Search over biaxial strain in the (0001) plane for MoSe2 (P6_3/mmc). Goal: strain normal to the plane = 0.88 % within 0.08 %. Runs: LDA, Quantum ESPRESSO 7.5. Runs are available only at -1.5, -0.75, +0.75 and +1.5 %.

Run 1, at +1.5 %: -0.71 %. The result is too low, and a crystal that is stretched in a plane usually gets thinner across it. That points to +0.75 %, which was run next and gives -0.40 %.

Estimate by straight line: -2.35 %. Next run at -1.5 %: 0.83 %. This is within the tolerance around the target of 0.88 %, so the search ends here after three runs.